**Finding the pressure at which Sc3InO6 (Pm) reaches a target lattice parameter b**

The task is to find the pressure at which Sc3InO6 (Pm) has a lattice parameter b of 3.438 Å, to within 0.002 Å. Calculations with r2SCAN, performed in VASP, provide the answer. Calculations can be carried out only at the following settings: 0, 2, 4 and 8 GPa.

The first run, at 0 GPa, gives 3.448 Å. Because the current value is too high and pressure usually shortens the lattice parameters, the setting is moved accordingly. The run at 4 GPa gives 3.428 Å.

A straight line through the last two runs reaches the target at about 2.0 GPa. The nearest available setting is 2 GPa, which gives 3.438 Å. The result falls within the tolerance, and the search stops after three runs.

The following table records each of the preceding runs, arranged in the order in which they were made.

| pressure (GPa) | b (Å) |
|---|---|
| 0 | 3.448 |
| 4 | 3.428 |
| 2 | 3.438 |